Which thickness of a film with (11-20) faces puts the work function of BaSi2 (CdI2 type) at 2.938 eV, within 0.010 eV? Calculations with RPBE in VASP settle it. Geometries come from an earlier relaxation with PBE. Runs are only available at 6.1, 8.2, 10.2 and 12.2 Å.

I started at 12.2 Å and got 2.872 eV. 10.2 Å comes next, because the first run sat at the limit of the settings and fell short, leaving only one side. It gives 2.932 eV. Close enough to 2.938 eV, so that ends the search after two runs.